Search among crystals of space group P3m1 for a crystal with a specified formation energy

From 9 crystals of space group P3m1, a crystal with a formation energy of 1.221 eV/atom, within 0.040 eV/atom, was sought. Each candidate was calculated individually with optB88-vdW in SIESTA. Known values of the mean atomic mass for all candidates were as follows.

| candidate | mean atomic mass (u) |
|---|---|
| In4SbP3 | 84.25 |
| Ti2SiCN2 | 27.31 |
| AlIn5Sb6 | 110.97 |
| Mg2Cd2TeS3 | 62.15 |
| Cd7HgTe2S6 | 89.69 |
| GePb4C3 | 117.18 |
| MgGe2SnO5 | 40.92 |
| In4SbAs2P | 95.23 |
| Ga3InSeS3 | 62.39 |

Earlier results for crystals of space group P3m1 had shown a tendency for those with a higher mean atomic mass to have a higher formation energy as well, and the search made use of this. A first calculation for Ti2SiCN2 yielded a formation energy of -1.247 eV/atom. Since the value fell short of the target, the next candidate had a higher mean atomic mass. This was GePb4C3 (117.18 u), which gave 1.233 eV/atom. This crystal was therefore the one sought, and the search ended.